**Selecting a crystal with a target formation energy from crystals of the WC type that contain nitrogen**

Which of 11 crystals of the WC type that contain nitrogen reaches a formation energy of -0.469 eV/atom, within 0.070 eV/atom? To answer this, the formation energy is calculated with MACE-MPA-0 in MACE, one candidate after another.

For each of the candidates, the volume per atom is known from previous calculations, as summarised in the table that follows.

```
candidate  volume per atom (Å³)
NbN                      10.914
WN                        9.838
VN                        8.755
TaN                      10.857
GaN                      10.149
TiN                       9.768
MoN                       9.922
AlN                       9.080
ZrN                      12.414
BN                        5.758
HfN                      11.900
```

Earlier results for crystals of the WC type that contain nitrogen show that those with a larger volume per atom mostly have a lower formation energy, and this trend guides the choice of candidates. Starting with TiN, the calculation gives a formation energy of -1.475 eV/atom. Because the value is below the target, VN is tried next, since its volume per atom of 8.755 Å³ is smaller. It returns -0.992 eV/atom. The result is too low, so a candidate with a smaller volume per atom is needed, and BN, at 5.758 Å³, gives 1.204 eV/atom. After three runs, the search ends without a match. Taken together with the rule that guided the selection, the results so far place the wanted crystal at a volume per atom between 5.758 Å³ and 8.755 Å³, yet none of the candidates still untried falls within that interval. The closest result obtained was that of VN, at -0.992 eV/atom.